Task: find the biaxial strain in the plane normal to [001] at which the shortest interatomic distance of Be (hcp) reaches 2.200 Å, within 0.002 Å. Each trial is a PBE calculation in the unnamed plane-wave code. You may choose from -3, -2.5, -2, -1.5, -1, -0.5, 0, +0.5, +1, +1.5, +2 and +2.5 %, and no other settings are possible.

The search begins at 0 %, which gives 2.211 Å. So far the result is too high, and it is known that stretching a crystal usually moves its atoms apart. The search therefore continues with −3 % and obtains 2.189 Å.

Taking a straight line through the last two points, the target falls at about −1.50 %. Running at the nearest setting, −1.5 %, gives 2.200 Å. That is close enough to 2.200 Å to lie within the tolerance, so the search stops after three runs.